## Screening crystals that contain zirconium for a wanted density

Among 14 crystals that contain zirconium, the goal is a density of 5.213 g/cm³, within 0.080 g/cm³. Candidates are calculated individually with MACE-MPA-0+D3(BJ) using MACE 0.3.16.

For each candidate, the known mean atomic mass is given in the following table.

\begin{tabular}{lr}
\hline
candidate & mean atomic mass (u) \\
\hline
BaNaZrBiO6 (F-43m) & 56 \\
ZrTiNi2Ge2 (P-4m2) & 67 \\
Zr2HfGeO8 (P2/m) & 47 \\
RbZr2InO6 (I-42m) & 48 \\
ZrSiGePbO8 (I-4) & 44 \\
Zr3N4 (Fd-3m) & 47 \\
ZrHfO4 (I-4m2) & 56 \\
ZrCdAu6S6 (R3) & 113 \\
SrZrO3 (Pnma) & 45 \\
Zr3TiO8 (Amm2) & 37 \\
ZrHfSe4 (Pc) & 98 \\
Li2ZrTeO6 (R3) & 33 \\
ZrPtS4 (P-3m1) & 69 \\
BaCaZr2O6 (I-42m) & 46 \\
\hline
\end{tabular}

For crystals that contain zirconium, earlier results show that those with a higher mean atomic mass mostly have a higher density. That helps decide which candidate to try next. First up is ZrSiGePbO8, and its density is 6.750 g/cm³. The value is above the target. A crystal with a lower mean atomic mass is needed, so I took Li2ZrTeO6 (mean atomic mass of 33 u), and it gives 4.971 g/cm³. From a straight line through the two most recent results, the target should sit at a mean atomic mass of about 34 u. The best match left is Zr3TiO8 at 37 u, giving 5.559 g/cm³. At this point there is nothing left to try. The rule we used, together with the values already in hand, puts the mean atomic mass of the wanted crystal between 33 u and 37 u, with 5.213 g/cm³ as the aim. None of the untried candidates has a value in that range. For reference, Li2ZrTeO6 came closest at 4.971 g/cm³.